The aim is to find which of 9 crystals of four elements has a volume per atom of 11.23 Å³, within 0.20 Å³. The volume per atom is calculated with MACE-MPA-0 in MACE, one candidate at a time. Known values of the mean atomic mass for the candidates:

| candidate | structure | mean atomic mass (u) |
|---|---|---|
| CaMgMn3O8 | Cm | 27.48 |
| Zr2HfTiO8 | C222 | 44.73 |
| CaMg2Hg3O6 | C2/m | 65.54 |
| Hf2Ti3CrN6 | P-6 | 53.05 |
| CaZnCu4O6 | Pmm2 | 37.97 |
| La2GaInO6 | R-3 | 55.84 |
| InAgGeSe4 | I-4 | 87.31 |
| ScHfTaO6 | P4_2nm | 55.60 |
| AlFeBi2O6 | Amm2 | 59.68 |

Among crystals of four elements, a higher mean atomic mass has mostly gone with a larger volume per atom in earlier results. The search uses this as a guide. First, La2GaInO6 is calculated: 13.24 Å³. This is too high, so a crystal with a lower mean atomic mass is next: Hf2Ti3CrN6, at 53.05 u. It gives 11.12 Å³. This crystal satisfies the target within tolerance and is the one sought.